At which biaxial strain in the (0001) plane does the band gap of SiSnC2 (R3m) reach 2.405 eV, within 0.008 eV? Calculations with PBE0@PBE in GPAW are used to find out. The crystal structures were relaxed beforehand with PBEsol. Only the settings 0, +0.8, +1.6 and +2.4 % can be computed.

A first calculation at 0 % yields 2.335 eV.
A value too low at the extreme setting leaves settings on one side only. Of these, +1.6 % comes next. Its result is 2.455 eV.
By a linear estimate from the two most recent runs, the target lies at about +0.93 %. At +0.8 %, the nearest available setting, the result is 2.405 eV.
The target was 2.405 eV. This result is within the tolerance, so no further run is needed.